## A target work function among films that contain aluminium

The target is a work function of 3.879 eV, within 0.050 eV, and the candidates are 13 films that contain aluminium. Calculations with PBE in VASP are run for one of them at a time. From earlier calculations we already know the mean nearest-neighbour distance of every candidate. They are collected here.

| candidate | crystal structure | film | mean nearest-neighbour distance (Å) |
|---|---|---|---|
| Al3Rh(110) | P4/mmm | 4.0 Å | 2.5971 |
| TaAlRu2(110) | P4/mmm | 4.4 Å | 2.5797 |
| La3ZnAl2Ga3(100) | – | 13 Å, Zn at the surface | 2.8486 |
| TaAl2Ni(100) | I-4m2 | 3.8 Å | 2.5384 |
| AlNiCu2(11-20) | P3m1 | 6.7 Å | 2.4362 |
| Ca2Sc4Al3(11-20) | – | 7 Å, Ca at the surface | 2.9021 |
| MgAl(11-20) | R-3m | 9.1 Å | 2.8873 |
| AlWBi(100) | I4mm | 5.3 Å | 2.6525 |
| Al2Tl3(0001) | – | 14 Å, Al at the surface | 3.1659 |
| AlPd(001) | P2_13 | 9.8 Å | 2.5657 |
| CaAl2Si2(11-20) | P-3m1 | 6.2 Å | 2.5917 |
| Al4CuRu(100) | I422 | 9.0 Å | 2.5223 |
| AlSb(100) | I-4m2 | 10.9 Å | 2.8857 |

Earlier results for films that contain aluminium show that those with a larger mean nearest-neighbour distance mostly have a smaller work function, and this guides the choice.

First we calculate AlPd(001) and obtain 4.347 eV. Too high. The next candidate, La3ZnAl2Ga3(100), has a larger mean nearest-neighbour distance of 2.8486 Å and gives 3.125 eV. Treating the last two results as lying on a straight line, we expect the target near a mean nearest-neighbour distance of 2.6740 Å. We take AlWBi(100), whose mean nearest-neighbour distance of 2.6525 Å is closest, and get 3.904 eV. So this is the crystal in question, and no further candidates need to be checked.